## Screening crystals of two elements for a target density

Aim: find among 12 crystals of two elements one whose density is 15.50 g/cm³, within 0.50 g/cm³. Candidates are run one by one with PBE in VASP. For guidance, the known mean atomic mass of each candidate:

| candidate | structure | mean atomic mass (u) |
|---|---|---|
| TaBr5 | P1 | 97 |
| CuH4 | Cmmm | 14 |
| ZnC4 | P6/mmm | 23 |
| Sr3Ta | Cu3Au type | 111 |
| Ag3S2 | P-3m1 | 78 |
| IrRu2 | P6_3/mmc | 131 |
| Al5Cl2 | P6/mmm | 29 |
| InH2 | CdI2 type | 39 |
| Ge5Sn | P6/mmm | 80 |
| MgB5 | R3m | 13 |
| ZnAu | CsCl type | 131 |
| K2H | cubic Laves | 26 |

Earlier results for crystals of two elements show that those with a higher mean atomic mass mostly have a higher density, which guides the choice here.

Starting with K2H: 0.87 g/cm³. That is too low, so a crystal with a higher mean atomic mass is next: IrRu2, whose mean atomic mass is 131 u. It gives 15.51 g/cm³. That is the one. Two runs in all.